### Finding the pressure that gives La (bcc) the wanted Fermi velocity

At which pressure does the Fermi velocity of La (bcc) reach 3.263 ×10⁵ m/s, within 0.020 ×10⁵ m/s? We answer this with PBE calculations in CP2K. We can run calculations at 0, 1, 2 and 4 GPa, and at no other settings.

Our first run is at 0 GPa and gives 3.049 ×10⁵ m/s.
Next came 1 GPa, which gave 3.158 ×10⁵ m/s. It was chosen because the first run, made at the outermost setting, had produced a value that was too low, leaving only the settings on one side.
A linear estimate through the two most recent results points to about 2.0 GPa. At 2 GPa, the nearest setting available, we get 3.266 ×10⁵ m/s.
This meets the tolerance, and the search ends here, having taken three runs in total.